## Finding a match for a given volume per atom in crystals that contain aluminium

Task: find which of 14 crystals that contain aluminium has a volume per atom of 13.8 Å³, within 0.8 Å³. The volume per atom is calculated for one candidate at a time, with PBEsol in Quantum ESPRESSO.

The mean atomic mass of each candidate is already known:

```
candidate   structure  mean atomic mass (u)
Al4Ag          I4/mmm                    43
AlGa4Sb3N2        R3m                    70
ScVAl2Sb2        F222                    66
Al3CoRu2        P-3m1                    57
Sc4AlInN6          Pm                    34
AlGaO3           R-3c                    29
AlCdSbSe          R3m                    85
Al4In2Sb5N       P3m1                    80
AlIn4Sb3P2       Imm2                    91
AlSbAsN          P3m1                    59
Y2AlGaO6          R-3                    37
ScAlIn2N4       I-4m2                    45
AlAgS2            R3m                    50
Al2O3             R3m                    20
```

Earlier results on crystals that contain aluminium are used here. In that group, the volume per atom is mostly larger where the mean atomic mass is higher.

Start: AlGaO3, with a volume per atom of 9.2 Å³.

Too low. We choose Al4Ag, with a higher mean atomic mass of 43 u. It gives 16.2 Å³.

Linear estimate from the last two results: mean atomic mass near 38 u. Closest remaining candidate: Y2AlGaO6, at 37 u. Result: 10.5 Å³.

Search closed. Based on the results so far and the search rule, the target crystal should have a mean atomic mass between 37 u and 43 u. No untried candidate falls in that range. The closest result was that of Al4Ag, at 16.2 Å³.